The aim is to find the biaxial strain in the (001) plane at which MgZnSe2 (P-4m2) has a band gap of 3.20 eV (tolerance 0.01 eV). Calculations were run with mBJ in VASP. Geometry relaxation was done separately with r2SCAN, and the resulting structures were used as they stood. The available settings are limited to 0, +0.75, +1.5 and +2.25 %.

At 0 %, the starting point, the result is 3.25 eV.
The first run used a setting at one end of the available range, and its value was too high. Only settings on one side therefore remain, and the next is +1.5 %, which gives 3.16 eV.
Drawing a straight line through the last two results puts the target near +0.83 %. At +0.75 %, the nearest setting available, the value is 3.20 eV.
That lies close enough to 3.20 eV, and the search stops after three runs.